Search over biaxial strain in the (100) plane for the mean nearest-neighbour distance of Ta2NbWMo2 (Cmm2)

Goal: find the biaxial strain in the (100) plane at which the mean nearest-neighbour distance of Ta2NbWMo2 (Cmm2) reaches 2.7531 Å, within 0.0010 Å. Calculated with r2SCAN in the unnamed plane-wave code. The available settings are -1, -0.5, 0, +0.5 and +1 %. Nothing in between can be run.

At 0 % the value is 2.7577 Å.

So far the value is too high. We know that stretching a crystal usually moves its atoms apart. That points to -1 %, which gives 2.7486 Å.

By a straight line through the last two points, the target lies at about -0.51 %. The run at -0.5 %, the closest setting available, gives 2.7530 Å.

Close enough to 2.7531 Å. Search done after three runs.